The goal is a change in volume per atom of -3.946 % for Sc4AlN5 (I4/mmm), within 0.200 %. We change the pressure and calculate the change in volume per atom with PBE, using the unnamed code. You can run the calculation at 2.5, 5, 7.5 and 10 GPa, but at no other setting.

The first run is at 10 GPa. It gives -4.428 %.

The first setting was at the edge of the range. Its result is too low. The remaining settings all lie on one side of it. Next comes 7.5 GPa, which gives -3.410 %.

The closest result is -4.428 %, from 10 GPa. It is still outside the tolerance. The target -3.946 % lies between the results for the neighbours 7.5 GPa and 10 GPa. A straight line between these results crosses the target at about 8.8 GPa.